The task here is to find the biaxial strain in its plane that brings the mean nearest-neighbour distance of Ge2BiSbS5 (single layer) to 2.7235 Å, with a tolerance of 0.0010 Å. The answer comes from calculations with r2SCAN using VASP. Calculations are available only at the following settings: 0, +0.75, +1.5 and +2.25 %.

Our starting point is 0 %, which gives 2.6992 Å.

The value so far is too low. Since stretching a crystal usually moves its atoms apart, the next setting should lie on the side this indicates, so we try +0.75 %. It gives 2.7074 Å.

If we draw a straight line through the last two results, it meets the target near +2.22 %. We run at +2.25 %, the closest setting available, and obtain 2.7239 Å.

This lies close enough to the target, and we stop here.